The mean nearest-neighbour distance of MnGa2S4 (single layer) is to be brought to 2.365 Å, within 0.001 Å, by varying the biaxial strain in its plane. Each run is a PBE calculation in GPAW. Runs are possible only at the following settings: 0, +0.75, +1.5 and +2.25 %.

First run: 0 %, giving 2.349 Å. So far the value is too low, and stretching a crystal usually moves its atoms apart. Hence the next run uses +1.5 %. Result: 2.359 Å. The last two runs give a linear estimate of about +2.40 %. At +2.25 %, the nearest available setting, the result is 2.365 Å. The result is close enough to 2.365 Å, and the search is complete after three runs.

Every run made so far is collected below, earliest first.

```
strain (%)  mean nearest-neighbour distance (Å)
0                                         2.349
1.5                                       2.359
2.25                                      2.365
```